A hunt through crystals of three elements for a given minimum direct gap

Candidate by candidate, G0W0@PBE calculations in VASP 6.6.1 test 11 crystals of three elements for a minimum direct gap within 0.10 eV of 3.33 eV. All calculations start from crystal structures that PBEsol has already relaxed. The following table gives the known mean atomic mass of each candidate.

| candidate | structure | mean atomic mass (u) |
|---|---|---|
| SiGe3C4 | P-43m | 36.75 |
| BaCu2S2 | I4/mmm | 65.71 |
| Li2GeN2 | I4/mmm | 22.90 |
| SrTiO3 | P4mm | 36.70 |
| B2SbP | R3m | 43.59 |
| Cs2TeCl6 | Fm-3m | 67.35 |
| NaZnAs | P4/nmm | 54.43 |
| Ba2RuH6 | Fm-3m | 42.42 |
| Rb2SiF6 | Fm-3m | 34.78 |
| Y2TeSe2 | I-4m2 | 92.67 |
| YAl2N3 | P3m1 | 30.82 |

In earlier results for crystals of three elements, candidates whose mean atomic mass is higher mostly have a minimum direct gap that is smaller. This guides which one the search tries. The search starts with BaCu2S2. Its minimum direct gap is 0.80 eV. Since the value lies below the target, we choose Ba2RuH6 for its lower mean atomic mass, 42.42 u. Its result is 3.27 eV. The result meets the target of 3.33 eV, so this crystal is the answer.